I wanted to find the biaxial strain in the (0001) plane at which the minimum direct gap of AlGa5N6 (P3m1) reaches 2.10 eV, within 0.01 eV, using PBEsol calculations in Quantum ESPRESSO. I can only run calculations at the following settings: 0, +0.8, +1.6 and +2.4 %.

The first run, at 0 %, gave 2.14 eV. Because the first result was too high at the extreme setting, only one side of the range is left to search. I took +1.6 % next and obtained 2.01 eV. From a straight line through the last two runs I expected the target near +0.49 %. The run at +0.8 %, the nearest setting, gave 2.10 eV. The result lies within the tolerance of the target, so no further runs are needed.

Below I list the complete set of runs described so far, ordered as they were made.

```
strain (%)  minimum direct gap (eV)
0                              2.14
1.6                            2.01
0.8                            2.10
```